Among 13 crystals that contain sulfur, a crystal with a mean nearest-neighbour distance of 2.6055 Å, to within 0.0200 Å, was sought. Candidates were calculated one after another with PBE, using the unnamed plane-wave code. For all candidates, the mean atomic mass was available beforehand. The values are listed below.

| candidate | structure | mean atomic mass (u) |
|---|---|---|
| TiSn3S8 | R-3m | 55 |
| SrLiSbS3 | P2_1/c | 52 |
| ZnS | rock salt | 49 |
| Na3LiFe4S8 | P1 | 35 |
| Ba2Hf2S5O | I4/mmm | 81 |
| HgS | P6_3mc | 116 |
| RbKLa2S4 | C2/m | 66 |
| HgS | wurtzite | 116 |
| Lu3InS4 | Pm-3m | 96 |
| AlAgSeS | R3m | 61 |
| Mg3Zn3TeSe3S2 | P31m | 58 |
| La2TiNiS6 | Fm-3m | 58 |
| LiCuS | half-Heusler | 34 |

The choice of candidates was guided by earlier results for crystals that contain sulfur, in which the mean nearest-neighbour distance was mostly larger where the mean atomic mass was higher.

The first calculation, for Ba2Hf2S5O, yielded 2.5597 Å.

As the value fell short of the target, the next candidate was HgS (P6_3mc), whose mean atomic mass was higher at 116 u. The result was 2.5945 Å.

The crystal was therefore the one sought, and the search concluded.